We're looking through 8 crystals of four elements for a minimum direct gap of 3.740 eV, with a tolerance of 0.100 eV. The minimum direct gap of each candidate is calculated with LDA in VASP 6.6.1 as we go. Earlier calculations have the mean nearest-neighbour distance for all the candidates, listed below.

| candidate | structure | mean nearest-neighbour distance (Å) |
|---|---|---|
| CsPbBr2Cl | P4/mmm | 3.063 |
| GaInSeS | P-6m2 | 2.476 |
| KScSn2O6 | Amm2 | 2.078 |
| Mg2HfTiO6 | Fm-3m | 2.075 |
| BaLa2HfO6 | P2_1/c | 2.164 |
| Zn3Be2Te4Se | Imm2 | 2.465 |
| Li2TaNbO6 | C2/m | 1.968 |
| K2TaNbO6 | Fm-3m | 2.143 |

Going by earlier results for crystals of four elements, those whose mean nearest-neighbour distance is larger mostly have a minimum direct gap that is smaller. That steers the next pick.

Starting with Mg2HfTiO6, we get a minimum direct gap of 1.208 eV. This undershoots. The search turns to Li2TaNbO6, whose mean nearest-neighbour distance is smaller at 1.968 Å. The result is 3.663 eV. So the search is over, since this crystal is the one being looked for.